Among 10 crystals that contain arsenic, we looked for one with a Debye temperature of 333.2 K, within 10.0 K. The Debye temperature was calculated with PET-MAD-S 1.6 in UPET, candidate by candidate.

Earlier calculations gave the mean nearest-neighbour distance of each candidate. The table lists them.

```
candidate       structure  mean nearest-neighbour distance (Å)
Al2GaAs3            I-4m2                                2.456
Al2In6Sb2As5P        Imm2                                2.552
In4B2As3P3             Cm                                2.217
Al5As2P3               C2                                2.391
Al4SbAs2P              Pm                                2.454
In4AsN3             P-43m                                2.255
AlIn5As2P4           P3m1                                2.429
CdPbAsP        I2_12_12_1                                2.607
In10Sb3As6P            P1                                2.655
Al2B4AsP5            Pmm2                                2.068
```

The choice followed earlier results for crystals that contain arsenic. In these, the Debye temperature was mostly lower where the mean nearest-neighbour distance was larger.

1. We started with In10Sb3As6P. It gave 221.5 K.
2. Below the target. A crystal with a smaller mean nearest-neighbour distance was needed. We took Al2In6Sb2As5P (2.552 Å), which gave 244.7 K.
3. We drew a straight line through the last two results. It reached the target at a mean nearest-neighbour distance of about 2.159 Å. The closest remaining candidate was In4B2As3P3 (2.217 Å). It gave 337.4 K.

That was within the tolerance, so this crystal was the one sought. No more crystals were tried.